# Finding the pressure that gives ReO3 (ReO3 type) a chosen volume per atom

This search looks for the pressure at which the volume per atom of ReO3 (ReO3 type) equals 12.8 Å³, to within 0.1 Å³. All runs are done with SCAN in GPAW. The available settings are 0, 5, 10 and 15 GPa, and no others can be run.

The search starts at 0 GPa. The result is 13.1 Å³.

So far the result is too high. It is known that pressure lowers the volume per atom. This points to 5 GPa as the next setting, which gives 12.8 Å³.

This is within the tolerance, and the search ends after two runs.